### A numerical search through crystals that contain nitrogen for a wanted elastic constant C44

Using UPET with PET-OMAD-S, I determine which of 12 crystals that contain nitrogen has an elastic constant C44 of 114 GPa, to within 5 GPa, by calculating one candidate after another. Before starting, I collect the known formation energy of each candidate from earlier calculations in a table.

```
candidate	formation energy (eV/atom)
ScTiCN (R3m)	-1.39
Sc3AlN4 (Pm-3m)	-1.80
Al6Sb2P3N (P3m1)	-0.29
Y2Sc2InN5 (R3m)	-1.52
Nb2VCN2 (I4mm)	-0.97
Hf3NbN4 (R-3m)	-1.75
TiTaN2 (P-6m2)	-1.54
Hf2AgN3 (R-3m)	-1.31
Zr2TaC2N (P3m1)	-1.18
TaMoN (I-4m2)	-0.76
AlW2N (P6_3/mmc)	-0.11
Ti2NbCN2 (I4mm)	-1.43
```

Earlier results for crystals that contain nitrogen show that those with a higher formation energy mostly have a lower elastic constant C44. I use this to guide the choice of the next candidate.

My first calculation is for Hf3NbN4. It gives 203 GPa.

With the result above the target, I go to a higher formation energy and calculate TaMoN (−0.76 eV/atom). It gives 115 GPa.

With this crystal the target is met, and I end the search after two runs.